Using revPBE in GPAW 26.7.0, we searched for the biaxial strain in the (0001) plane that brings the mean nearest-neighbour distance of VAl (WC type) to 2.7413 Å, with a tolerance of 0.0005 Å. The set of settings we were able to run comprises 0, +1.5, +3 and +4.5 % and nothing else.

The search opened with a run at +4.5 %, which gave 2.7473 Å. The value obtained so far was too high, and since stretching a crystal usually moves its atoms apart, the search moved to +3 %, which gave 2.7443 Å.

The last two runs, joined by a straight line, point to about +1.5 %. At +1.5 %, the nearest setting we could use, the calculation gave 2.7411 Å. Since this is within the tolerance, the search was complete.